The aim here is to find the pressure at which Cd4SeS3 (P3m1) attains a lattice parameter a of 4.1153 Å, to within 0.0080 Å. The answer comes from calculations with Stillinger-Weber, run in LAMMPS 22 Jul 2025. Within this study, a crystal can be computed at 0, 2, 4 and 8 GPa only.

A first calculation at 0 GPa yields 4.1626 Å.

It is well established that pressure usually shortens the lattice parameters. As the current result was too high, the setting 2 GPa was the sensible next choice, and it returned 4.1178 Å. The result falls within the tolerance, which concludes the search.